We look among 12 oxygen-doped crystals for a change in volume per atom of -0.99 %, within 0.10 %. The change in volume per atom is computed for a single candidate at a time, using PBEsol in VASP.

Earlier calculations supply one number per candidate: its distance to the site's neighbours. The table gives these numbers.

```
candidate  crystal structure                     defect  mean distance to neighbours (Å)
ZrSiS                 P4/nmm  O-doped, cell of 24 atoms                            2.551
Ti2N                P4_2/mnm  O-doped, cell of 24 atoms                            2.071
Li5NCl2                 R-3m  O-doped, cell of 32 atoms                            2.099
Ga6PN5                  P3m1  O-doped, cell of 36 atoms                            2.061
Ta5NbN6                 Pmm2  O-doped, cell of 24 atoms                            2.239
Al4PN3                    Pm  O-doped, cell of 32 atoms                            1.981
LiF                rock salt  O-doped, cell of 32 atoms                            2.027
GeN2                    Pa-3  O-doped, cell of 24 atoms                            1.963
EuF2                fluorite  O-doped, cell of 24 atoms                            2.358
HfTiCN                  P4mm  O-doped, cell of 32 atoms                            2.268
GaAlN2                  P3m1  O-doped, cell of 32 atoms                            1.986
HfTi3N2                 Amm2  O-doped, cell of 24 atoms                            2.103
```

For oxygen-doped crystals, earlier results point one way. When the distance to the site's neighbours is larger, the change in volume per atom is mostly smaller. That helps decide which candidate to try.

We start with O-doped ZrSiS. The result is -2.09 %. That falls short. Next is O-doped HfTiCN, whose distance to the site's neighbours is smaller at 2.268 Å. The calculation yields 0.17 %. Fitting a straight line to the last two results gives a distance to the site's neighbours of about 2.413 Å. So O-doped EuF2 is next, at 2.358 Å. Its result is -1.40 %. The search has not found the crystal it was after. Its distance to the site's neighbours should be between 2.268 Å and 2.358 Å, judging by the results so far and by the rule that steered the search. None of the candidates not yet tried lies there. The nearest result was for O-doped EuF2, at -1.40 %.